For TaC (rock salt), the biaxial strain in the (001) plane is sought at which the Fermi velocity comes to 9.87 ×10⁵ m/s, with a tolerance of 0.02 ×10⁵ m/s. Each run uses r2SCAN as implemented in the unnamed plane-wave code. The available runs are restricted to the settings -0.8, 0, +0.8 and +1.6 %.

A first calculation at 0 % gives 10.00 ×10⁵ m/s. As the value is too high and its dependence on the setting is not yet known, the next run is placed at +0.8 %. It gives 9.88 ×10⁵ m/s. This meets the target within the tolerance, and the search is concluded.